The biaxial strain in the (001) plane is sought at which the band gap of GaAlN2 (Cm) reaches 3.214 eV, within 0.007 eV. This is answered by calculations with LDA in SIESTA 5.4.2. The crystal structures were relaxed beforehand with r2SCAN. This is a different method. Runs are possible only at -2.4, -1.6, -0.8 and 0 %.

The starting point is -2.4 %. There, 3.252 eV is found. Too high a value was returned by the first run. That run had been made at an extreme setting. For this reason the remaining candidates all lie on one side, and -1.6 % is taken next. The result is 3.214 eV. With this, the tolerance is met after two runs. No further runs are made.